Here's a search through 8 crystals of space group R-3m for a Fermi velocity of 5.2 ×10⁵ m/s (tolerance 0.1 ×10⁵ m/s). Each Fermi velocity is a vdW-DF3-opt1 calculation in Quantum ESPRESSO 7.5, done one candidate at a time.

Here is the volume per atom for each candidate, taken from earlier calculations:

| candidate | volume per atom (Å³) |
|---|---|
| PdRhO2 | 11.931 |
| PdIrO2 | 12.480 |
| Sc2GeTe | 22.565 |
| Sc2GeS | 18.746 |
| Sc2GeSe | 20.149 |
| TaPd | 16.173 |
| PdRuO2 | 11.304 |
| CoPdO2 | 10.097 |

Looking at earlier results for crystals of space group R-3m, those with a larger volume per atom tend to have a higher Fermi velocity. I used that to pick candidates.

Sc2GeS comes first, at 4.5 ×10⁵ m/s.

The value falls short, so the search moves to a larger volume per atom. Sc2GeTe, with 22.565 Å³, comes out at 5.8 ×10⁵ m/s.

A straight line through the last two results puts the target at a volume per atom of about 20.802 Å³. Of the candidates left, Sc2GeSe is closest (20.149 Å³), and it gives 5.2 ×10⁵ m/s.

It's within the tolerance, so this is the one. Total: three runs.